At which biaxial strain in its plane does the mean nearest-neighbour distance of VRhGeSnTe6 (single layer) come to 2.6779 Å, within 0.0020 Å? We answer this with PBE calculations in VASP. The workflow supports runs at 0, +1.2, +2.4 and +4.8 % and at no other settings.

To begin with, we calculate at 0 % and get 2.6717 Å.
So far the result is too low. We know that stretching a crystal usually moves its atoms apart, and that points the search toward +2.4 %. The run with +2.4 % gave 2.6875 Å.
Drawing a straight line through the last two results puts the target at about +0.9 %. We run at +1.2 %, the closest setting available, and get 2.6791 Å.
That falls within the tolerance, which finishes the search after three runs.